Determination of the biaxial strain in the (001) plane that gives SiSn7 (Cm) a specified density

The task is to determine the biaxial strain in the (001) plane at which the density of SiSn7 (Cm) reaches 5.302 g/cm³, within 0.010 g/cm³. This is addressed by calculations with PET-MAD-S 1.6 in UPET. Only the following settings can be evaluated: -1.5, -0.75, 0, +0.75 and +1.5 %.

At 0 %, the initial run gives 5.346 g/cm³. At this stage the result is too high. It is known that stretching a crystal usually lowers its density. The search therefore moves to +0.75 %, where the value is 5.297 g/cm³. The result is close enough to the target, and the search stops after two runs.